Finding the biaxial strain in the (001) plane that gives AlGa2BN4 (P-42m) a chosen band gap

At what biaxial strain in the (001) plane does the band gap of AlGa2BN4 (P-42m) reach 3.328 eV, within 0.006 eV? Calculations with r2SCAN+D4 in VASP answer this. All crystal structures had been relaxed with PBEsol before these calculations. The choice of setting is limited to 0, +0.75, +1.5 and +2.25 %.

Start at 0 %. This gives 3.372 eV. The value from the first run is too high. That run used an extreme setting, so every remaining setting lies on one side. We try +1.5 % next and get 3.309 eV.

The linear estimate from the last two runs is about +1.05 %. We take +0.75 %, the nearest available, and obtain 3.341 eV. +0.75 % and +1.5 % are neighbours, and the target of 3.328 eV falls between their results. Neither is close enough. The better of the two is +0.75 %, at 3.341 eV. Between them, a straight line crosses 3.328 eV at about +1.05 %.